## Locating the biaxial strain in its plane at which ReMoS4 (single layer) attains a given film height

At which biaxial strain in its plane does the film height of ReMoS4 (single layer) come to 3.22 Å, within 0.01 Å? This was determined from PBE calculations performed in VASP 6.6.1. Runs are available at 0, +0.8, +1.6 and +2.4 % and at no other settings.

We began at 0 %, which yielded 3.27 Å.

An extreme setting was used for the first run, and its value exceeded the target. The remaining candidates therefore all lay to one side of it. Moving to +0.8 % gave 3.22 Å. With this value inside the tolerance, the search was concluded.